Finding the pressure that brings TaAl3 (I4/mmm) to a chosen mean nearest-neighbour distance

At which pressure does the mean nearest-neighbour distance of TaAl3 (I4/mmm) reach 2.6649 Å, within 0.0040 Å? Calculations with PBEsol in VASP answer this. We can compute the crystal only at 0, 4, 8 and 16 GPa.

Starting at 0 GPa, we get 2.7085 Å. The value so far is too high. Since pressure usually brings the atoms closer together, the next run moves to 4 GPa, which gives 2.6845 Å. A linear estimate places the target around 7.3 GPa. We take the nearest setting, 8 GPa, and obtain 2.6629 Å. The value falls inside the tolerance around the target, which ends the search after three runs.